### Which biaxial strain in the (0001) plane puts the mean nearest-neighbour distance of GeTe (R3m) where we want it

The question is at which biaxial strain in the (0001) plane the mean nearest-neighbour distance of GeTe (R3m) reaches 2.8314 Å, within 0.0030 Å. I answered it with PW91 calculations in GPAW 26.7.0. The choice is limited to -2, -1, 0, +1 and +2 %, so any answer has to be one of those.

Starting at +1 %, the run gives 2.8609 Å.

At this point the result is too high. The physics helps here: stretching a crystal usually moves its atoms apart. So -1 % is the sensible next step, and it returns 2.8322 Å.

That meets the target within the tolerance, and the search ends here.